### Finding the biaxial strain in its plane that gives NbWS4 (single layer) a target mean nearest-neighbour distance

The goal is the biaxial strain in its plane that brings the mean nearest-neighbour distance of NbWS4 (single layer) to 2.444 Å, within 0.001 Å. We calculate with PBE in Quantum ESPRESSO. A run is possible at 0, +1, +2 and +4 %, and at no setting in between or beyond.

A first run at 0 % returns 2.432 Å. The value so far is too low. Since stretching a crystal usually moves its atoms apart, the search moves to +1 %, which gives 2.438 Å. A straight line through the two latest runs hits the target at roughly +2.0 %. At +2 %, the nearest available setting, the result is 2.444 Å. The result is close enough to the target, and no further run is needed.

The table below gives each run in the sequence in which it took place.

<table>
<tr><th>strain (%)</th><th>mean nearest-neighbour distance (Å)</th></tr>
<tr><td>0</td><td>2.432</td></tr>
<tr><td>1</td><td>2.438</td></tr>
<tr><td>2</td><td>2.444</td></tr>
</table>